The search is among 9 crystals of space group Pm. The target is a lattice parameter a of 5.375 Å, within 0.030 Å. Calculations are made singly, with PBE+D3(BJ) in SIESTA 5.4.2.

Known values of mean atomic mass are given for all candidates in the following table.

| candidate | mean atomic mass (u) |
|---|---|
| Al4As3P | 45.5 |
| Ga4As3P | 66.8 |
| CsRb3As4O8 | 51.1 |
| Ga8As3P5 | 58.6 |
| ZnHg5S6 | 105.1 |
| In4As3P | 89.4 |
| Mg2ZnHgTe3Se | 97.0 |
| MgZn2CdO4 | 41.4 |
| Zn5Cd3S8 | 57.5 |

The choice is guided by earlier results for crystals of space group Pm. In these, a higher mean atomic mass mostly went with a larger lattice parameter a.

The first candidate is Ga8As3P5. Its lattice parameter a comes out as 6.470 Å. This is too high. So a crystal with a lower mean atomic mass is taken next: MgZn2CdO4, with 41.4 u. It gives 5.360 Å. This crystal is accordingly the one looked for, and no further crystals are examined.